Finding the biaxial strain in the (001) plane that gives Ni2PdPtSi4 (Pm) a target in-plane stress

Using LDA in SIESTA 5.4.2, we seek the biaxial strain in the (001) plane for which the in-plane stress of Ni2PdPtSi4 (Pm) comes to 4.771 GPa, allowing a tolerance of 0.500 GPa. Runs were possible at -1.6, -0.8, +0.8 and +1.6 % and at no other settings, which limits the question to these points.

Starting at +0.8 %, the calculation returns 2.330 GPa.

The value so far was too low. Because more stretching needs more tensile stress, the next run used +1.6 %, which gave 4.455 GPa.

This meets the target of 4.771 GPa within the tolerance, and the search stops.